**Search over biaxial strain in the (001) plane for a target band gap in Cs2TlBiBr6 (Fm-3m)**

We have been determining, by calculation with HSE06@PBE in GPAW 26.7.0, which biaxial strain in the (001) plane gives Cs2TlBiBr6 (Fm-3m) a band gap of 2.07 eV to within 0.02 eV. We took the crystal structures as relaxed earlier with PBE. Our runs are restricted to -2.4, -1.6, -0.8 and 0 %, which means any answer must come from among these points.

The first run, at -0.8 %, gave 2.14 eV. The result lay too high. To learn which way to move, we ran a second calculation at -1.6 %, giving 2.02 eV. The settings -1.6 % and -0.8 % are neighbours, and the target of 2.07 eV lies between their results, yet both miss it by more than the tolerance allows. The closest result came from -1.6 %, at 2.02 eV, and a linear interpolation suggests the target would be reached at about -1.27 %.